We want the electron affinity of ZnO (single layer) at 3.69 eV, within 0.02 eV. Calculations with PBEsol in Quantum ESPRESSO tell us which biaxial strain in its plane achieves this. Runs are available at 0, +0.75, +1.5 and +3 % and at no other setting, so the answer must be one of these.

Our first setting is +3 %. It gives 3.94 eV. Our first choice is the setting at one end of the range, and the result is too high. Only one side is left to search. We continue with +0.75 %, which gives 3.58 eV. If we draw a straight line through the last two results, it hits the target near +1.44 %. At +1.5 %, the nearest setting, we obtain 3.70 eV. We are now within the tolerance, so no further run is needed. The search takes three runs in total.